At what biaxial strain in the (001) plane does the mean nearest-neighbour distance of CoNi3Si8 (Pm-3m) come to 2.3080 Å, within 0.0005 Å? Calculations with r2SCAN in VASP answer this. Results are available solely for -0.5, 0, +0.5 and +1 %.

Initially, at -0.5 %, the value is 2.3022 Å. The value so far is too low. Since stretching a crystal usually moves its atoms apart, the next run uses +0.5 %, which gives 2.3082 Å. This meets the target within the tolerance and concludes the search.